In this search, the setting that changes is the strain along [110] under uniaxial stress, and the goal is a volume per atom of 27.85 Å³ for MgCd4Se5 (I-4m2), within 0.01 Å³. All runs use PBEsol in VASP. The calculations can only be carried out at a fixed set of settings, namely -1, 0, +1 and +2 %.

At 0 %, the starting point, the result is 27.80 Å³.
With the current result too low, physics offers a clear hint: stretching a crystal usually gives it more volume. Following that hint, the search moves to +2 %, which gives 27.88 Å³.
If the result changed in a straight line, the target would lie at about +1.3 %. The run at +1 %, the nearest available setting, gives 27.84 Å³.
This is close enough to the target of 27.85 Å³, so the search stops after three runs.